Among 12 crystals of three elements, we look for one with an effective hole mass of 2.73 mₑ, within 0.09 mₑ. The effective hole mass is calculated for one candidate at a time with PBE in Quantum ESPRESSO 7.5.

Here is the band gap for each candidate, as found in earlier calculations.

\begin{tabular}{lrr}
\hline
candidate & structure & band gap (eV) \\
\hline
Si3CO8 & Cmmm & 2.0 \\
AlGa3P4 & Cm & 1.4 \\
La2PbO4 & Cmcm & 2.7 \\
TiSi2O6 & C2 & 4.2 \\
SrMgBr4 & P4/mmm & 1.9 \\
Zn2SeS & P-4m2 & 1.5 \\
LiTaN2 & R-3m & 1.3 \\
CdPbSe2 & P3m1 & 1.0 \\
LuTaO4 & Pc & 3.7 \\
Y3Si6N11 & P4bm & 3.1 \\
RuTeSe & Pmn2\_1 & 0.5 \\
MgGeN2 & R-3m & 2.3 \\
\hline
\end{tabular}

Among crystals of three elements, a larger band gap has mostly gone together with a larger effective hole mass in earlier results, and the search makes use of this. The first candidate is LuTaO4, whose effective hole mass comes out at 2.57 mₑ. Too low, so we move to a larger band gap. The choice is TiSi2O6, whose band gap is 4.2 eV, and its result is 2.68 mₑ. The target of 2.73 mₑ has now been reached closely enough, and this crystal ends the search after two runs.